We ask at which biaxial strain in the (001) plane the minimum direct gap of WMoO6 (Amm2) reaches 1.828 eV, within 0.020 eV. We answer this with r2SCAN calculations in the unnamed code. Calculations are available only at -2, -1, 0, +1 and +2 %.

We begin with 0 %, which gives 1.925 eV. This is above the target. We probe a second setting, +1 %, to find the trend. The result is 1.833 eV. The target, 1.828 eV, is thus met within the tolerance. In total the search took two runs.